Density of Al3InAs2P2 (R3m) as a function of pressure

Calculations with PBE+D3 in SIESTA were used to find the pressure giving Al3InAs2P2 (R3m) a density of 3.606 g/cm³, within 0.009 g/cm³. Runs were possible only at the following settings: 0, 1, 2 and 4 GPa.

The search began at 4 GPa, which gave 3.792 g/cm³.

The result up to this point was too high, and pressure raises the density. The search therefore went on with 2 GPa, which gave 3.700 g/cm³.

A straight line through the last two runs reached the target at about 0.0 GPa. The nearest setting available, 0 GPa, gave 3.603 g/cm³.

This was within the tolerance, and the search ended after three runs.